The aim is to find the pressure at which the density of Ga2In2Te3Se (Fmm2) reaches 6.157 g/cm³, within 0.060 g/cm³. This is determined from PBE calculations in VASP 6.6.1. Only the following settings can be computed: 0, 1.5, 3, 4.5 and 6 GPa.

The search begins at 4.5 GPa, which gives 6.582 g/cm³. The next run uses 3 GPa and gives 6.338 g/cm³. It was chosen because the value so far is too high and pressure raises the density. Fitting a straight line to the last two results puts the target near 1.9 GPa. The run is made at 1.5 GPa, the nearest available setting, giving 6.058 g/cm³. The results for 1.5 GPa and 3 GPa enclose 6.157 g/cm³, yet both fall outside the tolerance, and these two settings are neighbours. The best available result is therefore 6.058 g/cm³, from 1.5 GPa. On a straight line between the two, the target is reached at about 2.0 GPa.